Using SevenNet-l3i5 in SevenNet 0.13.0, the lattice parameter a of GaGeBiSe4 (I-4m2) is calculated at several values of the pressure until it comes to 5.5997 Å, within 0.0060 Å. Only the following settings can be run: 0, 1, 2, 3 and 4 GPa.

At 0 GPa the result is 5.7182 Å.

The value so far is too high. Since pressure usually shortens the lattice parameters, the next setting should lie on the side that corrects this, so the next run uses 1 GPa. It gives 5.6842 Å.

The value came closer but is still short of the target, so we continue to 3 GPa and get 5.6237 Å.

A linear estimate through the two latest runs points to about 3.8 GPa. Taking the nearest setting, 4 GPa, we obtain 5.5968 Å.

Since this lies within the tolerance, the setting is accepted and the search ends.